The task is to find the biaxial strain in the (001) plane at which WO3 (P4/nmm) has a density of 6.78 g/cm³, to within 0.01 g/cm³. The calculations use PBE in VASP. Only the settings -1.2, 0, +1.2 and +2.4 % are available for runs.

At 0 %, the first calculation yields 6.71 g/cm³. So far the result is too low. We know that stretching a crystal usually lowers its density. This points to -1.2 % as the next setting, which gives 6.78 g/cm³. This falls within the tolerance. The search is complete after two runs.